**A worked example: pressure and the mean nearest-neighbour distance of Ni4SiGe (P-6m2)**

The task is to find the pressure at which Ni4SiGe (P-6m2) has a mean nearest-neighbour distance of 2.356 Å. A result within 0.002 Å counts. We use PBE in CP2K 2026.2. Keep in mind that we cannot pick any setting we like. Runs exist for 0, 2.5, 5 and 7.5 GPa and nothing else.

Our starting point is 0 GPa. There the value is 2.360 Å.

Physics tells us that pressure usually brings the atoms closer together. The value is too high, so we step to 5 GPa. The result is 2.341 Å.

The target lies between the results at 0 GPa and 5 GPa. So we try 2.5 GPa, which lies between them. It gives 2.350 Å.

Neither 0 GPa nor 2.5 GPa works. They are neighbouring settings, and the target of 2.356 Å lies between their results, but outside the tolerance of each. The best we can offer is 0 GPa, with 2.360 Å. A straight line between the two points crosses the target at about 1.0 GPa.